The target is an in-plane stress of 2.45 GPa (within 0.30 GPa) for CdHg3O4 (Pm). Calculations with LDA in CP2K 2026.2 locate the required biaxial strain in the (010) plane. The accessible settings are limited to -2, -1, +1 and +2 %.

Initially, at -1 %, the value is -1.72 GPa. Because more stretching needs more tensile stress, a result that is too low points to +2 % as the next setting. This run gives 2.48 GPa. After two runs, +2 % is found to give 2.48 GPa, which meets the target of 2.45 GPa. By interpolation, a value of exactly 2.45 GPa lies at about +1.98 %.